The question is at which share of Te replaced by S the mean nearest-neighbour distance of Ga2TeSe (single layer) reaches 2.42 Å, within 0.01 Å. Calculations with r2SCAN in the unnamed code answer it. Runs could be performed at 0, 33.3, 66.7 and 100 % and at no other settings.

At 0 %, the first run yields 2.50 Å. The first run, at the extreme end of the available settings, gives a value above the target, so only the settings on one side remain. The next is 66.7 %, which gives 2.42 Å. This lies within the tolerance, and the search ends after two runs.